Here 14 crystals that contain antimony are screened for a mean nearest-neighbour distance of 2.4217 Å, within 0.0200 Å. The mean nearest-neighbour distance of each candidate is computed separately with PET-OMAD-S in UPET. The candidates and their known mean atomic masses are listed below.

```
candidate,structure,mean atomic mass (u)
Al8SbAsP6,R3m,37.40
BaCaPd4Sb4,I4/mmm,109.01
GeSb2Te2Se2,I-4m2,104.18
Ca3SbAs,Pmm2,63.38
Al2InSbP2,P3m1,58.75
CuSbS2,R3m,62.36
Ca2SnSb,Amm2,80.16
SrCa2SbN,P4/mmm,60.71
Bi3SbTe5Se,Cm,146.57
SbF3,Fm-3m,44.69
SbAs,R3m,98.34
Ba2LaSbS6,Fm-3m,72.77
Sr3Zn6SbAs5,P31m,76.77
CuAuSb2,P-3m1,126.01
```

Earlier results for crystals that contain antimony show that those with a higher mean atomic mass mostly have a larger mean nearest-neighbour distance. This guides the choice of candidates.

The first calculation is for Ca2SnSb. It yields a mean nearest-neighbour distance of 3.0860 Å. Since the result is too high, Al8SbAsP6 is chosen next for its lower mean atomic mass of 37.40 u. It yields 2.3869 Å. A straight line through the last two points indicates a mean atomic mass of about 39.53 u, and SbF3, whose mean atomic mass of 44.69 u is the nearest among the rest, returns 2.4262 Å. With this result, the target of 2.4217 Å is met within the tolerance. The crystal sought has thus been found.